The task is to find the strain along [110] under uniaxial stress at which TiCr2WC2 (P4mm) has a density of 9.255 g/cm³. A deviation of 0.009 g/cm³ is allowed. Each run uses PBEsol in VASP. The runs are limited to -1.5, -0.75, 0, +0.75 and +1.5 %.

A first run at −1.5 % gives 9.429 g/cm³.

The last result was too high. The next step follows from the fact that stretching a crystal usually lowers its density. We therefore try 0 %. The run gives 9.344 g/cm³.

A straight line through the last two runs reaches the target at about +1.57 %. The nearest available setting is +1.5 %. It gives 9.255 g/cm³.

The result agrees with 9.255 g/cm³ within the tolerance. The search ends after three runs.